We seek the biaxial strain in the (111) plane at which ZrCu (CsCl type) has a density of 7.582 g/cm³ (tolerance 0.020 g/cm³). The density is calculated with EAM, using LAMMPS. Calculations can only be run at the following settings: -2, -1, 0, +1 and +2 %.

Starting at 0 %, the calculation gives 7.682 g/cm³. The current result is too high. Given that stretching a crystal usually lowers its density, +2 % is the sensible next choice, and it yields 7.476 g/cm³.

A straight line through the two latest results meets the target near +1.0 %, so the next run is at +1 %: 7.578 g/cm³. This falls within the tolerance, which ends the search.